This search seeks the strain along [1-100] under uniaxial stress for which LiAgF2 (R-3m) has a density of 5.08 g/cm³, with a tolerance of 0.01 g/cm³. Each run is a PBE calculation performed in the unnamed plane-wave code. Within this study, a crystal can be evaluated at -3, -2, -1 and 0 % only.

A first calculation is made at 0 % and returns 5.02 g/cm³.

The result up to this point is too low. Given that stretching a crystal usually lowers its density, the setting -2 % is examined next. It gives 5.08 g/cm³. The result lies within the tolerance, so the search is concluded.